We are looking for a crystal among 15 crystals of three elements whose transverse speed of sound is 1.22 km/s, give or take 0.10 km/s. Each candidate is calculated separately with SevenNet-0 in SevenNet 0.13.0. For each candidate, the mean nearest-neighbour distance is known from previous calculations:

| candidate | structure | mean nearest-neighbour distance (Å) |
|---|---|---|
| YbPd4Pt | Cmmm | 2.7303 |
| Al3CuAg | P3m1 | 2.5420 |
| TaNbW2 | P4/mmm | 2.8098 |
| Sc7GaN8 | Pmm2 | 2.0836 |
| LuPtBi | P4_2/mmc | 2.9132 |
| Ni2PtRu3 | Pmma | 2.5715 |
| LaNbSe4 | C2/c | 2.5802 |
| Zr2SeC | P6_3/mmc | 2.4692 |
| MgCoTe4 | P2_1/c | 2.6473 |
| HfNbO4 | Pc | 2.0861 |
| SrPb2F6 | P-3m1 | 2.5554 |
| NbSi5C6 | P3m1 | 1.9074 |
| GeSn5N8 | Pm | 1.9990 |
| MgMnO3 | R-3 | 1.9482 |
| WSiC2 | P6_3mc | 1.9185 |

We can use a trend from earlier results here. For crystals of three elements, those with a larger mean nearest-neighbour distance mostly have a lower transverse speed of sound. We start with MgCoTe4, which gives 1.65 km/s. Too high. We pick TaNbW2, whose mean nearest-neighbour distance is larger at 2.8098 Å, and obtain 1.69 km/s. The result for TaNbW2 breaks the rule of thumb, a reminder that the mean nearest-neighbour distance is not the only factor. The search continues. Since the result is too high, the next candidate should have a larger mean nearest-neighbour distance. We take LuPtBi (2.9132 Å) and get 1.29 km/s. This crystal meets the target of 1.22 km/s within the tolerance, so we stop after three runs.